**Finding a target effective hole mass among crystals that contain arsenic**

There are 9 crystals that contain arsenic to choose from, and the goal is an effective hole mass of 0.32 mₑ within 0.01 mₑ. Candidates are calculated in turn with HSE06 in the unnamed code. Before these calculations, the structures had been relaxed with r2SCAN.

Earlier calculations give the minimum direct gap for every candidate, listed below.

```
candidate	minimum direct gap (eV)
CuSiAsS (R3m)	1.31
Al5Sb4As (R3m)	1.07
Al4CdAs4Se (R3m)	2.38
Al6SbAs3P2 (P3m1)	1.21
AlGa2Sb2As (Imm2)	1.30
Al3SbAsP (P3m1)	1.38
AlGa2In2As5 (I-4m2)	1.09
Al4CdAs4S (R3m)	2.39
Al4CdAs4Te (R3m)	1.56
```

The choice follows a trend seen in earlier results for crystals that contain arsenic: those with a larger minimum direct gap mostly have a larger effective hole mass as well.

For AlGa2Sb2As, the first candidate, the result is 0.15 mₑ. The last result lies below the target. Going to a larger minimum direct gap, the choice is Al4CdAs4Se with 2.38 eV, giving 0.30 mₑ. To bring the value up, the next candidate has a larger minimum direct gap: Al4CdAs4S (2.39 eV). The result is 0.32 mₑ. This is close enough to 0.32 mₑ, and the search ends here after three runs.